**Finding the pressure at which Al2O3 (corundum) reaches a chosen shortest interatomic distance**

For Al2O3 (corundum), we look for the pressure that brings the shortest interatomic distance to 1.821 Å, allowing a tolerance of 0.004 Å. Each run is a calculation with PBE in the unnamed plane-wave code. It is worth stating the constraint explicitly: the only settings available for runs are -2, -1, 0, 0.9, 2.1, 4.5, 9, 15, 22.5 and 30 GPa.

At 0 GPa, the starting point, the result is 1.874 Å. The value so far is too high. Since pressure usually brings the atoms closer together, the next setting should lie on the side this indicates, and so we take 4.5 GPa, which gives 1.862 Å. Treating the last two runs as lying on a straight line, the target falls at about 19.88 GPa. At 22.5 GPa, the nearest available setting, we find 1.823 Å. This is within the tolerance, and the search is complete after three runs.

Set out in sequence, the runs just described are as follows.

```
pressure (GPa)	shortest distance (Å)
0	1.874
4.5	1.862
22.5	1.823
```